At what strain along [110] under uniaxial stress does the volume per atom of BaTiO3 (cubic perovskite) come to 12.874 Å³? A result within 0.010 Å³ is accepted, and each run is made with PET-OMat-S in UPET. It is assumed that runs are possible at -3.6, -2.4, -1.2 and 0 % and at no other settings.

A starting value of 13.123 Å³ is obtained at 0 %. The next setting is fixed by the observation that stretching a crystal usually gives it more volume. As the present value is too high, the run is made at -2.4 %. It gives 12.955 Å³.

A straight line through the last two runs reaches the target at about -3.6 %. The nearest available setting is -3.6 %, which gives 12.874 Å³. This is within the tolerance, and the search is ended.

All runs described above are listed below in the order in which they were carried out.

```
strain (%),volume per atom (Å³)
0,13.123
-2.4,12.955
-3.6,12.874
```